**A search of crystals of four elements for a given minimum direct gap**

Among 9 crystals of four elements, which has a minimum direct gap of 1.584 eV, within 0.050 eV? We calculate the minimum direct gap for one candidate after another with HSE06@PBE in GPAW. The geometries used here come from an earlier relaxation with r2SCAN+D3(BJ).

For all candidates, the mean atomic mass is available beforehand:

| candidate | structure | mean atomic mass (u) |
|---|---|---|
| ZrHf2Te2S4 | C2/m | 92 |
| WMoTeS3 | Cm | 84 |
| W2MoSe2S4 | Cm | 83 |
| AuSbP2Se6 | C2 | 85 |
| WMoSe3S | P2_1/m | 91 |
| HfPtSe2S2 | Pm | 99 |
| K2CdI2F2 | P4/mmm | 69 |
| BiSbTe2Se | Cm | 133 |
| Sb4Te2Se3S | Cm | 101 |

Earlier results for crystals of four elements show that those with a higher mean atomic mass mostly have a smaller minimum direct gap. This guides the choice of the next candidate.

We begin with HfPtSe2S2 and obtain 1.409 eV. This is too low, so a crystal with a lower mean atomic mass is tried next: ZrHf2Te2S4, whose mean atomic mass is 92 u. It gives 1.584 eV. The result meets the target of 1.584 eV, so this is the crystal that was looked for.